# Screening crystals that contain indium for a target elastic constant C33

I want to find which of the 10 crystals that contain indium reaches an elastic constant C33 of 151.1 GPa, within 10.0 GPa. To answer this I calculate one candidate at a time with MACE-MPA-0 in MACE. From earlier calculations I already have the mean nearest-neighbour distance of every candidate. They are listed here.

\begin{tabular}{lr}
\hline
candidate & mean nearest-neighbour distance (Å) \\
\hline
Al3In2N5 (R-3m) & 2.14 \\
GaInCu2O4 (P-3m1) & 1.93 \\
Li4InAg2Bi (R3m) & 2.85 \\
Al3Ga2InP6 (P31m) & 2.40 \\
In5Sb2As3 (I-4m2) & 2.74 \\
GaInS3 (R32) & 2.50 \\
AlInBiP (R3m) & 2.53 \\
Sc2Al2InN5 (R-3m) & 2.18 \\
InNi2AgSb (P3m1) & 2.62 \\
Al3In3AsP5 (P3m1) & 2.46 \\
\hline
\end{tabular}

Earlier results for crystals that contain indium show that those with a larger mean nearest-neighbour distance mostly have a lower elastic constant C33. This relation guides the choice among the candidates. I began with Li4InAg2Bi. Its elastic constant C33 comes out as 75.8 GPa. Since the result is below the target, I picked a crystal with a smaller mean nearest-neighbour distance: In5Sb2As3, at 2.74 Å. It gives 58.6 GPa. The result for In5Sb2As3 moved away from the target, against the rule of thumb, so mean nearest-neighbour distance is not the only factor. I continue the search. Since the result is below the target, I picked a crystal with a smaller mean nearest-neighbour distance: AlInBiP, at 2.53 Å. It gives 80.5 GPa. The value lies below the target, which points to a smaller mean nearest-neighbour distance. The next candidate is Al3Ga2InP6, with 2.40 Å, and it yields 173.0 GPa. The straight line through the last two results meets the target near a mean nearest-neighbour distance of 2.43 Å, so I ran Al3In3AsP5, whose mean nearest-neighbour distance of 2.46 Å is the closest left. It gives 144.2 GPa. The result meets the target value 151.1 GPa, so this is the crystal I was looking for.